## Finding the thickness of a film with (11-20) faces that gives ZnCd3Se2S2 (R3m) a chosen minimum direct gap

The goal is to find the thickness of a film with (11-20) faces that gives ZnCd3Se2S2 (R3m) a minimum direct gap of 1.74 eV, within 0.03 eV. Calculations with PBE+D3 in SIESTA are used for this. These calculations start from structures that had already been relaxed with PBEsol. Runs are possible only at the following settings: 4.1, 6.2, 8.2 and 10.3 Å.

The first run, at 6.2 Å, gives 2.00 eV. This is too high. One result is not enough to tell which way to change the setting. I therefore tried 4.1 Å, which gives 2.44 eV. The last change took the value further from the target. The next setting, 8.2 Å, lies in the opposite direction. It gives 1.90 eV. The result is closer to the target, but not close enough. I continued in the same direction to 10.3 Å. There the result is 1.75 eV. This value is close enough to 1.74 eV. No further runs are needed.